At which biaxial strain in the (001) plane does the volume per atom of Ga4TeSe3 (P2/m) come to 27.114 Å³, within 0.080 Å³? We determine this with r2SCAN+D3(BJ) in GPAW. Only the settings 0, +1.5, +3 and +4.5 % are open to calculation.

A first calculation at 0 % gives 26.021 Å³. The current result is too low. It is known that stretching a crystal usually gives it more volume. The search accordingly steps to +3 %, where the value becomes 27.122 Å³. With this value inside the tolerance, no further run is needed.